We want to find the share of As replaced by P at which ScAs (rock salt) has a transverse speed of sound of 3.804 km/s, to within 0.050 km/s. The calculations use PBEsol in VASP 6.6.1. In this set of calculations, runs are possible at 0, 25, 50, 75 and 100 % and nowhere in between.

The first run, at 75 %, gives 4.052 km/s. This lies above the target. To see which way the value moves, we run at 100 % as well and get 4.369 km/s.

From a linear estimate, the target should lie near 55 %. The closest setting available is 50 %, giving 3.787 km/s. That is within the tolerance, so the search ends here after three runs.